We want to find the strain along [100] under uniaxial stress at which Zr2NbWC4 (C2/m) has a density of 8.828 g/cm³, give or take 0.010 g/cm³. To do so, we run calculations with r2SCAN in VASP 6.6.1. Only the following settings can be computed: -2.4, -1.2, 0, +1.2 and +2.4 %.

At 0 %, the starting point, the result is 8.937 g/cm³. With the current result too high, physics offers a clear hint: stretching a crystal usually lowers its density. Following that hint, the search moves to +1.2 %, which gives 8.882 g/cm³. A linear estimate from the last two runs puts the target near +2.4 %. The nearest setting we can use is +2.4 %, and it yields 8.825 g/cm³. This result is within the tolerance, which brings the search to an end.